We search 14 crystals of space group Pnma for an effective hole mass of 2.462 mₑ, within 0.080 mₑ, using PBE calculations in VASP, one candidate after another.

Known from earlier calculations, the band gap of each candidate is given in the following table.

| candidate | band gap (eV) |
|---|---|
| SrCaSn | 0.313 |
| Sc2PbSe4 | 1.187 |
| MnO2 | 0.802 |
| Al2SiO5 | 4.956 |
| AgS | 0.968 |
| Bi2S3 | 1.384 |
| Ga2SiO5 | 3.139 |
| SrCaGe | 0.453 |
| WPb2O5 | 1.707 |
| La2TiO5 | 3.332 |
| Sc2PbTe4 | 0.604 |
| GdScO3 | 3.186 |
| LaScO3 | 3.916 |
| Sc2PbS4 | 1.639 |

To pick the next candidate, we use a trend seen in earlier results for crystals of space group Pnma: a larger band gap mostly comes with a larger effective hole mass.

1. First, Bi2S3 is calculated, giving 0.877 mₑ.
2. With the value below the target, LaScO3 is chosen for its larger band gap of 3.916 eV. It yields 1.049 mₑ.
3. The result is too low, so the search moves to a larger band gap. For Al2SiO5, with 4.956 eV, the value is 2.442 mₑ.

This crystal matches the target of 2.462 mₑ within the tolerance, so it is the one we were looking for.